# Tuning the density of Ta3NbSi4 (Pmmm) by pressure

The question considered here is the pressure at which Ta3NbSi4 (Pmmm) attains a density of 10.909 g/cm³, with a tolerance of 0.050 g/cm³. Calculations with r2SCAN, carried out in the unnamed code, are used to answer it. Calculations are available only at 0, 5, 10 and 20 GPa.

A first calculation at 0 GPa yields 9.898 g/cm³. So far the result is too low. It is known that pressure raises the density. The search therefore moves to 5 GPa, and the result there is 10.179 g/cm³.

A linear estimate from the last two runs places the target at about 18.0 GPa. The run is made at 20 GPa, the nearest available setting, and gives 10.894 g/cm³. This satisfies the tolerance. The search therefore ends, having required three runs in total.